Search over pressure for a chosen minimum direct gap of NbPb2BiO6 (Pmm2)

For NbPb2BiO6 (Pmm2), the pressure that gives a minimum direct gap of 2.325 eV, within 0.030 eV, is sought with HSE06@PBE calculations in GPAW. Structures were relaxed beforehand with r2SCAN+rVV10. Only the settings 0, 2, 4 and 6 GPa are available for runs.

The search starts at 0 GPa and gets 2.550 eV. The first run used the extreme setting and gave a value that is too high, so only settings on one side remain. The next is 4 GPa, which gives 2.104 eV. The last two runs, joined by a straight line, point to about 2.0 GPa. 2 GPa is the closest available and gives 2.327 eV. This is within tolerance of the target, 2.325 eV, and the search ends after three runs.